A target refractive index among crystals that contain magnesium

The target is a refractive index of 2.225, with a tolerance of 0.030, and the candidates are 10 crystals that contain magnesium. Their refractive index is calculated one by one with PBEsol in VASP.

The band gap of each candidate, known from earlier calculations, is listed in the table below.

```
candidate  structure  band gap (eV)
Ca2MgSe3       P-3m1           2.04
MgS         wurtzite           3.31
Mg2CdSeS2     Cmc2_1           2.28
MgCdC2O6         R-3           3.69
MgZn2SeS2      I-4m2           1.93
CaMg2As2       P-3m1           1.14
La2MgHfO6        R-3           4.41
CsKMgTe2       P-4m2           1.28
Rb2MgC2O6       R-3m           4.15
MgTi2PbO6       I4mm           2.02
```

Among crystals that contain magnesium, earlier results show that those with a larger band gap mostly have a lower refractive index. This trend guided the choice of candidates.

For Ca2MgSe3, the first candidate, the refractive index is 2.476. With the result too high, MgS is chosen next for its larger band gap of 3.31 eV. It gives 2.028. This is too low, so a crystal with a smaller band gap is tried next: Mg2CdSeS2, whose band gap is 2.28 eV. It gives 2.226. The result agrees with the target of 2.225 within the tolerance, and the search among the crystals ends here.